Our goal is a maximum gap near the Fermi level of 0.9 eV, within 0.1 eV, among 11 point defects in crystals that contain aluminium. We run r2SCAN in GPAW on one candidate at a time.

The table below lists the distance to the site's neighbours of each candidate, taken from earlier calculations.

```
candidate  crystal structure                      defect  mean distance to neighbours (Å)
AlGa2Sb3                  Cm                    16.7% Te                            2.760
GaAlP2                  P3m1                    12.5% Se                            2.537
AlN              zinc blende  Cd-doped, cell of 54 atoms                            2.148
Al6SbAs4P               C222                    12.5% Te                            2.704
Al3Ga4As7                R3m  Bi-doped, cell of 42 atoms                            2.646
AlIn3O6                   R3                    16.7% Ge                            2.077
AlGa5As5P               P3m1                    6.67% Te                            2.692
TaAlO4                  Pbcn                    6.25% Cl                            2.380
AlAs                wurtzite  Ge-doped, cell of 36 atoms                            2.529
AlAgAs2P2                 C2  Se-doped, cell of 24 atoms                            2.688
AlGa2As3              P6_3mc  In-doped, cell of 36 atoms                            2.601
```

For point defects in crystals that contain aluminium, earlier results suggest that the distance to the site's neighbours and the maximum gap near the Fermi level move in opposite directions: a larger distance to the site's neighbours mostly means a smaller maximum gap near the Fermi level. The choice of candidate follows this rule.

For In-doped AlGa2As3, the first crystal we try, the result is 1.1 eV.

The value is above the target, so we go to a larger distance to the site's neighbours. Bi-doped Al3Ga4As7, with 2.646 Å, gives 1.0 eV.

This is the one we were looking for, found after two runs.